For ZrO2 (P4_2/nmc), we seek the biaxial strain in the (110) plane giving a minimum optical phonon frequency of 100.76 cm⁻¹, with a tolerance of 5.00 cm⁻¹, from PBE calculations carried out in VASP. Calculations are available only at -3, -1.5, 0, +1.5 and +3 %.

A first run at 0 % returns 73.17 cm⁻¹. Since the result falls short of the target and the direction of change is not yet known, a second run follows at +1.5 %, yielding 45.20 cm⁻¹. A straight line through the two most recent points meets the target near -1.5 %. The run at -1.5 %, the nearest possible setting, yields 97.68 cm⁻¹. This value falls within the tolerance, and no further runs are needed.